For K (bcc), the pressure is varied until the calculated mean nearest-neighbour distance equals 4.06 Å within 0.04 Å. All runs use PET-OMAD-S in UPET. Only the following settings can be evaluated: 0, 2, 4 and 6 GPa.

The starting point is 4 GPa. The result there is 3.83 Å.

With the result too low, the next setting is chosen on the side indicated by physics: pressure usually brings the atoms closer together. The run at 0 GPa returns 4.51 Å.

A linear estimate from the last two runs places the target near 2.6 GPa. The run is therefore made at 2 GPa, the closest available setting, and gives 4.05 Å.

The result is close enough to the target, and the search stops after three runs.